For ZrCu (CsCl type), we look for the strain along [110] under uniaxial stress at which the uniaxial stress comes to 0.31 GPa, allowing 0.07 GPa either way. We use PBEsol in VASP for each calculation. One practical point before we go on: calculations can be done only at -1, -0.5, +0.5 and +1 %.

We start at -1 % and get -0.75 GPa. Our result is too low, so we need to move the setting. We know that more stretching needs more tensile stress. That points us to -0.5 %, which gives -0.37 GPa. If we draw a straight line through the last two results, it hits the target at about +0.39 %. We run the nearest available setting, +0.5 %, and get 0.34 GPa. That is close enough to the target of 0.31 GPa, so the search stops here after three runs.